Biaxial strain in the (001) plane as a means to set the density of Cd2HgTe3 (I-4m2)

The aim here is to find the biaxial strain in the (001) plane that gives Cd2HgTe3 (I-4m2) a density of 6.54 g/cm³, within 0.01 g/cm³. All runs use PBEsol, in VASP 6.6.1. Values can be obtained at -2.4, -1.6, -0.8 and 0 %, but not in between.

At 0 %, the first run gives 6.51 g/cm³. So far the value is too low. It is known that stretching a crystal usually lowers its density. The search therefore moves to -0.8 %, which gives 6.54 g/cm³. The result is close enough to the target. The search took two runs.